# Search among films that contain indium for a specified electron affinity

The aim is to find which of 10 films that contain indium has an electron affinity of 3.469 eV, to within 0.060 eV. The electron affinity is calculated for one candidate at a time with PBEsol in VASP. Earlier calculations give the following values of band gap for the candidates.

| candidate | crystal structure | film | band gap (eV) |
|---|---|---|---|
| Al2InP3(11-20) | P3m1 | 7.9 Å | 1.322 |
| Al2GaInS6(010) | Cm | 7.4 Å | 0.719 |
| Sc4InN5(110) | C2/m | 12.1 Å | 0.913 |
| Al2GaInN4(100) | I-4 | 6.8 Å | 0.170 |
| ScInTeS(11-20) | – | 7 Å, Te at the surface | 0.751 |
| InBSbP(11-20) | P3m1 | 5.8 Å | 0.195 |
| Ga5In3As2N10(11-20) | – | 8 Å, As at the surface | 1.193 |
| Ga3In2As4P(11-20) | R3m | 6.1 Å | 0.310 |
| YAl2InN4(11-20) | R3m | 7.8 Å | 0.812 |
| Sc2GaInN4(010) | P2_1/m | 6.3 Å | 0.767 |

The choice is guided by earlier results for films that contain indium, in which a larger band gap usually accompanies a smaller electron affinity.

The first candidate is InBSbP(11-20), whose electron affinity comes out at 4.700 eV. Since the result is above the target, Sc4InN5(110) is chosen next for its larger band gap of 0.913 eV. Its result is 3.046 eV. Linear estimate from the last two results: band gap about 0.729 eV. Closest remaining candidate: Al2GaInS6(010), at 0.719 eV. Result: 4.696 eV. Drawing a straight line through the two latest results gives a band gap of about 0.863 eV. YAl2InN4(11-20), with 0.812 eV, is the nearest of those remaining and gives 3.197 eV. A straight line through the two most recent results gives an estimated band gap of 0.795 eV for the target. Sc2GaInN4(010), whose band gap of 0.767 eV is the nearest available, gives 3.466 eV. That matches the target of 3.469 eV to within tolerance, so this crystal is the one sought, found after five runs.